Searching crystals of space group R3m for a target minimum optical phonon frequency

Which of 11 crystals of space group R3m has a minimum optical phonon frequency of 16.66 cm⁻¹, within 3.00 cm⁻¹? We calculate the minimum optical phonon frequency one candidate at a time with PBEsol in the unnamed code.

The candidates and their known mean atomic masses are as follows.

```
candidate	mean atomic mass (u)
Mg2Zn5Te6S	83.8
Al2Ga2InSb5	91.7
AlGaSbAs	73.3
MgZn3SeS3	49.4
Zn5Hg2Te6S	109.0
TaVC2	64.0
MoGeC2	48.2
TaVWC2	88.0
CdGeSbP	84.4
ZnBe3SeS3	33.4
Zn3Hg2SeS4	80.5
```

Earlier results for crystals of space group R3m show that those with a higher mean atomic mass mostly have a lower minimum optical phonon frequency. This guides the choice of candidates.

1. The first candidate is TaVC2, with a minimum optical phonon frequency of 118.28 cm⁻¹.
2. Too high. Moving to a higher mean atomic mass, we try Zn5Hg2Te6S (109.0 u) and get 16.48 cm⁻¹.

Zn5Hg2Te6S meets the target with 16.48 cm⁻¹, after two runs.